This record covers a search among 9 crystals that contain mercury for a transverse speed of sound of 2.174 km/s within 0.010 km/s. The transverse speed of sound of each candidate was calculated individually, using PET-OMAD-S in UPET. The mean atomic mass of each candidate was already known and is listed below.

```
candidate,mean atomic mass (u)
Cd2HgS3 (Imm2),87
MgZn3Hg2Se6 (Cm),91
Hg2Pt (P4/mmm),199
GaHgSe2 (R-3m),107
MgZn4HgSe2S4 (Cm),64
HfCu2HgSeS3 (Cm),85
Hg5TeSe4 (I-4m2),145
HgPd5 (P3m1),122
BaHgO2 (R-3m),92
```

Earlier results for crystals that contain mercury showed that those with a higher mean atomic mass mostly had a lower transverse speed of sound. This trend was used to choose the next candidate.

Run one was done for GaHgSe2 and gave 1.660 km/s. Too low. The next candidate, MgZn4HgSe2S4, had a lower mean atomic mass (64 u) and gave 2.177 km/s. The result met the target of 2.174 km/s within the tolerance, so this was the crystal being sought.